### Screening of films that contain oxygen for a chosen ionisation energy

Using VASP 6.6.1 with r2SCAN, ionisation energy is calculated candidate by candidate to find which of 12 films that contain oxygen reaches 5.1 eV within 0.1 eV. Previously calculated values of the mean nearest-neighbour distance for all candidates are collected in the table that follows.

| candidate | crystal structure | film | mean nearest-neighbour distance (Å) |
|---|---|---|---|
| Zn2CdO3(110) | I4/mmm | 6.7 Å | 2.1154 |
| TaNbO5(010) | P2_1/m | 5.7 Å | 1.8688 |
| LaCO(010) | C2/m | 5.9 Å | 1.9467 |
| NaNO2(010) | Imm2 | 8.1 Å | 1.5374 |
| NaMoO3F(010) | P2_1/m | 3.7 Å | 1.8659 |
| TaRhO4(110) | I4_1md | 7.1 Å | 1.9215 |
| TaNO(001) | P2_1/c | 7.7 Å | 1.9440 |
| HfNbNO3(100) | P2_1 | 5.0 Å | 1.9469 |
| Cs2O(11-20) | R-3m | 10.3 Å | 2.7099 |
| CaWO4(101) | I4_1/a | 9.5 Å | 1.8852 |
| ZrSiO4(110) | I4_1/amd | 9.4 Å | 1.7154 |
| MgV2O6(010) | C2/m | 5.2 Å | 1.7216 |

Within films that contain oxygen, previous results link a larger mean nearest-neighbour distance mostly to a lower ionisation energy. The next candidate is chosen with this in mind. First in line is MgV2O6(010), with an ionisation energy of 8.0 eV. Next is Zn2CdO3(110), whose mean nearest-neighbour distance of 2.1154 Å is larger. Its result is 5.1 eV. Zn2CdO3(110) meets the target with 5.1 eV, after two runs.